## Searching among crystals that contain technetium for a chosen formation energy

The search covers 13 crystals that contain technetium, with the goal of a formation energy of 0.093 eV/atom within 0.020 eV/atom. One candidate at a time is calculated with PBE, run in VASP. Previous calculations supply the volume per atom of all candidates, as shown in the table below.

```
candidate       structure  volume per atom (Å³)
TcN             NiAs type                  9.67
TaNbTc2           Heusler                 16.14
Ta2FeTc3         P6_3/mmc                 15.29
FeTc2As               I-4                 13.98
V9Tc4P           P6_3/mmc                 14.27
Er2Co3Tc         P6_3/mmc                 15.56
TcN             rock salt                  9.94
Hf2Fe3Tc         P6_3/mmc                 14.70
Mn2Al10Ga2Tc           Cm                 14.99
CoTc3                Imm2                 13.42
Co3Tc                Imm2                 11.53
TcN           zinc blende                 11.92
CoTc3          Cu3Au type                 13.38
```

The search is guided by a trend seen in earlier results for crystals that contain technetium, where a larger volume per atom mostly comes with a lower formation energy.

1. Starting with CoTc3 (Imm2), we obtain 0.028 eV/atom.
2. The result lies below the target, so the next choice is CoTc3 (Cu3Au type), with a smaller volume per atom of 13.38 Å³. This gives 0.023 eV/atom.
3. The result for CoTc3 (Cu3Au type) moved away from the target, contrary to the rule of thumb, so the volume per atom is evidently not all that counts. The search continues. Since the last result is too low, TcN (zinc blende) is chosen next for its smaller volume per atom of 11.92 Å³. The calculation gives 0.054 eV/atom.
4. Joining the last two results with a straight line points to a volume per atom of about 10.08 Å³. Among those still untried, TcN (rock salt) (9.94 Å³) is nearest, and its result is 0.495 eV/atom.
5. A straight line through the last two results puts the target at a volume per atom of about 11.74 Å³. Of the candidates left, Co3Tc (11.53 Å³) comes nearest, and it gave 0.083 eV/atom.

The result falls within the tolerance, so this crystal is the one sought, found after five runs.